The question here: at what pressure does the density of AlNiCu2 (F-43m) reach 7.615 g/cm³, within 0.010 g/cm³? We answer it with WC calculations in SIESTA. In this set of calculations, runs are possible at 0, 1.5, 3 and 6 GPa and nowhere in between.

Our first calculation is at 0 GPa, and it gives 7.548 g/cm³. So far the result is too low. We know that pressure raises the density. That points us to 3 GPa, and this run gives 7.680 g/cm³. The last two runs, joined by a straight line, point to roughly 1.5 GPa. We take 1.5 GPa, the nearest option, which gives 7.608 g/cm³. This lands close enough to 7.615 g/cm³, and we stop.